## FeSe (NiAs type): finding the biaxial strain in the (0001) plane for a given Fermi velocity

Find the biaxial strain in the (0001) plane that brings the Fermi velocity of FeSe (NiAs type) to 3.204 ×10⁵ m/s within 0.009 ×10⁵ m/s. Calculations use revTPSS in VASP. Before these calculations, the structures were relaxed with PBE. The available settings are -1.5, -0.75, 0, +0.75 and +1.5 %. Runs cannot be performed anywhere else.

At 0 % the result is 3.229 ×10⁵ m/s. This is too high, and one run does not show which way to go, so a second run is made at +1.5 %. It gives 3.277 ×10⁵ m/s.

A straight line through the last two runs reaches the target at about -0.78 %. The nearest available setting is -0.75 %, which gives 3.183 ×10⁵ m/s. No setting meets the tolerance. The neighbouring settings -0.75 % and 0 % give results either side of the target of 3.204 ×10⁵ m/s, but neither lies close enough. The nearer is -0.75 %, with 3.183 ×10⁵ m/s, and a straight line between the two results reaches 3.204 ×10⁵ m/s at about -0.41 %.